Our aim was to identify, among 10 films that contain zinc, a crystal with a band gap of 0.56 eV to within 0.09 eV. Each candidate's band gap was calculated in turn with PBEsol in VASP 6.6.1. Previous calculations provide the mean nearest-neighbour distance for all candidates, which are summarised in the table that follows.

```
candidate,crystal structure,film,mean nearest-neighbour distance (Å)
ZnGaPS(11-20),R3m,3.8 Å,2.26
Zn2TeS(11-20),P3m1,8.1 Å,2.35
Zn2CdHg3Te6(010),Cm,20.1 Å,2.69
Mn2ZnAl(110),P4/mmm,3.8 Å,2.56
ZnSe(10-10),wurtzite,3.4 Å,2.37
ZnSnBi2(11-20),R3m,4.6 Å,2.75
Zr2ZnNiGe2(010),Immm,5.7 Å,2.57
VZn3(111),Cu3Au type,6.5 Å,2.62
ZnGeN2(11-20),R3m,9.6 Å,1.85
ZnCd3Se2S2(11-20),R3m,6.2 Å,2.45
```

Among films that contain zinc, a larger mean nearest-neighbour distance has generally gone together with a smaller band gap in earlier results, so the search was steered accordingly. We began with Zn2TeS(11-20) and obtained a band gap of 1.99 eV. The result was too high. We therefore chose a candidate with a larger mean nearest-neighbour distance, ZnSnBi2(11-20) with 2.75 Å, and obtained 0.31 eV. A linear estimate from the latest two points places the target at a mean nearest-neighbour distance of about 2.69 Å, and Zn2CdHg3Te6(010), whose mean nearest-neighbour distance of 2.69 Å is closest among those left, gave 0.62 eV. This is the crystal that was sought, so the search ended here after three runs.